A chosen formation energy sought among crystals of space group I-4m2 that contain arsenic

The question was which of 8 crystals of space group I-4m2 that contain arsenic has a formation energy of -0.182 eV/atom, within 0.009 eV/atom. The formation energy was calculated with SevenNet-l3i5 in SevenNet, for one candidate at a time.

From earlier calculations, the following values of volume per atom are available for the candidates:

| candidate | volume per atom (Å³) |
|---|---|
| Al2GaSbAs2 | 26.05 |
| Al5In2As7 | 25.29 |
| In3SbAs2 | 31.88 |
| BaCuRuAs2 | 21.15 |
| Ga3AsP2 | 21.68 |
| Al3SbAs2 | 25.99 |
| Ga3SbAs2 | 25.63 |
| Ga3Sb2As | 27.45 |

In the search, use was made of earlier results for crystals of space group I-4m2 that contain arsenic, which show that a higher formation energy is mostly found together with a larger volume per atom. The first calculation was done for Ga3SbAs2 and gave a formation energy of -0.259 eV/atom. Too low, so the search moved to a larger volume per atom, choosing Ga3Sb2As at 27.45 Å³. It gave -0.186 eV/atom. The tolerance is met, so this is the crystal that was being looked for.